To find the strain along [11-20] under uniaxial stress at which YScIn2N4 (R-3m) attains an electronic permittivity of 7.996, within 0.005, we performed a series of r2SCAN calculations with the unnamed plane-wave code. Since runs are possible only at -4.5, -3, -1.5 and 0 %, the answer is restricted to these values.

Starting at 0 %, we obtain 8.044.

With the first run at the edge of the range giving too high a value, the search could continue in one direction only, and the run at -1.5 % then gave 7.998.

This value lies within the tolerance, so the search was complete after two runs.